# A target band gap among crystals that contain phosphorus

The question is which of 8 crystals that contain phosphorus has a band gap of 2.1 eV, within 0.1 eV. The band gap is calculated with HSE06+D3(BJ)-ATM in the unnamed plane-wave code, one candidate at a time. The input structures had been relaxed with PBEsol.

The mean atomic masses of all candidates are known in advance. They are shown below.

| candidate | structure | mean atomic mass (u) |
|---|---|---|
| AlGa2In3P6 | C222 | 58 |
| Ga5SbAs2P2 | Imm2 | 68 |
| NaPN2 | I-42d | 20 |
| PtP2 | Pa-3 | 86 |
| Ga2InP3 | I-4m2 | 58 |
| In6SbAs2P3 | P31m | 88 |
| Al5In2Sb4AsP2 | Cm | 71 |
| GaIn3P4 | R3m | 67 |

Among crystals that contain phosphorus, a higher mean atomic mass usually goes with a smaller band gap. The search uses this to pick the next candidate.

The search starts with NaPN2. The result is 6.2 eV. The value is too high. The next crystal, Ga5SbAs2P2, has a higher mean atomic mass of 68 u. The result is 1.3 eV. The result is below the target. The next candidate should have a lower mean atomic mass. That is AlGa2In3P6, at 58 u, which gives 2.1 eV. This crystal is the one that was searched for.